The task is to identify which of 9 films that contain iron has a net spin moment per atom within 0.1 μB of 2.7 μB, calculating the net spin moment per atom with PW91 in GPAW for one candidate at a time. Lattice parameters and atomic positions were fixed at the values from a PBE relaxation. Earlier calculations already provide the density of states near the Fermi level for each candidate. These values are:

| candidate | crystal structure | film | DOS within 0.2 eV of the Fermi level (states/eV per atom) |
|---|---|---|---|
| FeB(001) | – | 7 Å, B at the surface | 0.81 |
| FeReMo(001) | – | 13 Å, Re at the surface | 1.01 |
| KFe2As2(101) | I4/mmm | 3.6 Å | 0.66 |
| FeMo2(001) | – | 13 Å, Mo at the surface | 0.92 |
| MnFe4(111) | – | 8 Å, Mn at the surface | 1.38 |
| FeCo(100) | C2/m | 8.5 Å | 0.98 |
| Ga2Fe5B3(001) | – | 7 Å, Ga at the surface | 0.68 |
| Fe4Ni(111) | – | 8 Å, Ni at the surface | 1.01 |
| Fe4Ag(111) | – | 8 Å, Ag at the surface | 0.85 |

The search draws on a trend seen earlier for films that contain iron: a higher density of states near the Fermi level mostly comes with a larger net spin moment per atom. Candidate 1, FeMo2(001), yields 0.7 μB. The result falls short of the target. Moving to a higher density of states near the Fermi level, we take MnFe4(111) (1.38 states/eV per atom), which gives 2.7 μB. This is the crystal the search was looking for.